Tuning the in-plane stress of MnSiCO (Cm) through the biaxial strain in the (001) plane

To find the biaxial strain in the (001) plane at which MnSiCO (Cm) attains an in-plane stress of 2.14 GPa, within 0.50 GPa, we performed a series of PBE calculations with VASP. Since runs are possible only at -1.5, -0.75, +0.75 and +1.5 %, the answer is restricted to these values.

The first calculation, at +1.5 %, gives 4.73 GPa.

It is known that more stretching needs more tensile stress. As the current result was too high, this pointed to +0.75 % as the next setting, and the run there gave 2.44 GPa. This is close enough to the target of 2.14 GPa to fall within the tolerance, which ended the search.